# Finding the right strain along [11-20] under uniaxial stress for a chosen band gap in W2SeS3 (P3m1)

We look for the strain along [11-20] under uniaxial stress that gives W2SeS3 (P3m1) a band gap of 1.383 eV, within 0.010 eV. Each run is a GFN1-xTB calculation in tblite 0.8.0. Runs were possible at a fixed set of settings only. These were 0, +1, +2 and +3 %.

At +3 %, the calculation gives 1.283 eV.

The search began at an extreme setting. The result came out too low. Only settings on one side can raise it, so +1 % is next. The new value is 1.471 eV.

A straight line through the last two runs hits the target at about +1.9 %. The nearest available setting is +2 %. It gives 1.378 eV.

That is within the tolerance, and the search ends.